The question here is which of 12 lead-doped crystals has a change in volume per atom of 4.27 %, within 0.10 %. I calculated the change in volume per atom for one candidate at a time with PET-OMat-S+D3(BJ) in UPET.

The distance to the site's neighbours of each candidate is known from earlier calculations and is listed in the following table.

| candidate | crystal structure | defect | mean distance to neighbours (Å) |
|---|---|---|---|
| Sc2AlGaO6 | R3 | Pb-doped, cell of 40 atoms | 2.24 |
| ZnS | P6_3mc | Pb-doped, cell of 32 atoms | 2.71 |
| SbAs3Te6 | P2_1/m | Pb-doped, cell of 40 atoms | 3.12 |
| Sr2NbAlO6 | Fm-3m | Pb-doped, cell of 40 atoms | 2.12 |
| GaIn3Se4 | P3m1 | Pb-doped, cell of 32 atoms | 2.84 |
| Al2GaN3 | Cm | Pb-doped, cell of 36 atoms | 2.16 |
| BiSbBr6 | R3 | Pb-doped, cell of 32 atoms | 3.01 |
| Cs2InTlH6 | Fm-3m | Pb-doped, cell of 40 atoms | 2.39 |
| LiAlO2 | R-3m | Pb-doped, −0.75% biaxial strain in the (0001) plane, cell of 28 atoms | 2.20 |
| YAl2N3 | P-3m1 | Pb-doped, cell of 24 atoms | 2.26 |
| TiSnF8 | Cmmm | Pb-doped, cell of 40 atoms | 2.09 |
| AlGa5Sb2As4 | Cm | Pb-doped, cell of 24 atoms | 2.76 |

Earlier results for lead-doped crystals show that those with a larger distance to the site's neighbours mostly have a smaller change in volume per atom, and I used this to guide the choice.

A first calculation for Pb-doped BiSbBr6 gave 1.82 %. The value was too low. Pb-doped Cs2InTlH6 has a smaller distance to the site's neighbours (2.39 Å) and gave 2.29 %. To bring the value up, I chose Pb-doped TiSnF8, whose distance to the site's neighbours is smaller at 2.09 Å. Its result was 4.27 %. Its value matches the target of 4.27 % within the tolerance, so this is the crystal I was looking for.